Density of crystals of space group Pmn2_1 that contain tellurium: search for a set value

Question: which of the 10 crystals of space group Pmn2_1 that contain tellurium has a density of 8.942 g/cm³, within 0.080 g/cm³? The density is calculated with PBE+D3(BJ) in VASP, one candidate at a time.

Each candidate, with its mean atomic mass, which is already known:

\begin{tabular}{lr}
\hline
candidate & mean atomic mass (u) \\
\hline
NbSbTe4 & 121 \\
VWTeS3 & 76 \\
HfMoTe4 & 131 \\
WMoTe4 & 132 \\
VSbTe4 & 114 \\
Mo2TeSe3 & 93 \\
ZrMoTe4 & 116 \\
VMoTeS3 & 62 \\
Sb4Te3Se3 & 111 \\
TiMoTe4 & 109 \\
\hline
\end{tabular}

The choice is guided by earlier results for crystals of space group Pmn2_1 that contain tellurium, in which those with a higher mean atomic mass mostly also have a higher density.

The first candidate is HfMoTe4. Its density: 8.444 g/cm³. The result falls short of the target. Next: WMoTe4, whose mean atomic mass is higher (132 u). Result: 8.936 g/cm³. The target is 8.942 g/cm³, and this crystal meets it. Total: two runs.